The minimum direct gap of crystals of space group R32 and a search for a target value

Using LDA in Quantum ESPRESSO 7.5, I calculate the minimum direct gap of one candidate at a time until one of 13 crystals of space group R32 reaches 4.68 eV, within 0.10 eV. For the structures themselves I relied on a prior relaxation with PBEsol. I do not need to calculate the mean atomic mass. It is known for all candidates and listed here.

```
candidate   mean atomic mass (u)
LaSc3B4O12                    25
Sc2ZrPbO6                     48
GaInO3                        47
ScGaO3                        33
ScAlO3                        24
AlGaO3                        29
YSc3B4O12                     23
SrSc2HfO6                     45
AlInO3                        38
BaSc2ZrO6                     41
SrSc2SnO6                     39
Zr2CdHgS6                     69
LaScO3                        46
```

Earlier results on crystals of space group R32 link a higher mean atomic mass to a smaller minimum direct gap in most cases, and I rely on that when picking candidates. I start with Sc2ZrPbO6, whose minimum direct gap comes out as 2.34 eV. The value falls short of the target, so I move to ScAlO3, whose mean atomic mass of 24 u is lower. The calculation gives 4.42 eV. Too low, so the next candidate should have a lower mean atomic mass. I pick YSc3B4O12, with 23 u, which gives 4.71 eV. So this is the crystal the search was after, and I stop here.